Calculations at the MEAM level in LAMMPS 22 Jul 2025 were used to locate the strain along [0001] under uniaxial stress at which NiPt (R-3m) attains a density of 15.889 g/cm³, to within 0.010 g/cm³. Runs can be carried out only at -1.2, 0, +1.2 and +2.4 %, with no intermediate settings.

At 0 %, the initial run returns 15.969 g/cm³. So far the value is too high. It is known that stretching a crystal usually lowers its density, and the search therefore continues with +1.2 %, for which we obtain 15.888 g/cm³. Since this is within the tolerance, the search is complete after two runs. An exact value of 15.889 g/cm³ would correspond, by interpolation, to about +1.19 %.